Which pressure gives Si2N2O (Cmc2_1) a density of 2.90 g/cm³, within 0.01 g/cm³? Runs with LDA in Quantum ESPRESSO 7.5 settle it. The available settings are 0, 1.5, 3 and 6 GPa, and no others can be run.

Starting at 0 GPa gives 2.83 g/cm³.

The current value is too low. It is known that pressure raises the density. This points to 1.5 GPa, and the run there gives 2.87 g/cm³.

A straight line through the two latest runs points to about 2.6 GPa. The run at 3 GPa, closest to it, gives 2.90 g/cm³.

That result is close enough to 2.90 g/cm³. The search stops after three runs.